Sought: the pressure that gives MgGe2PbN4 (Cm) a lattice parameter b of 5.588 Å ± 0.007 Å. Method: PBE. Program: VASP 6.6.1. Calculations are available only at 0, 2.5, 5, 7.5 and 10 GPa.

Starting at 0 GPa, the value obtained is 5.672 Å.

It is known that pressure usually shortens the lattice parameters. As the value so far is too high, the search continued with 5 GPa. The result was 5.588 Å. This meets the target within the tolerance. No further runs were made.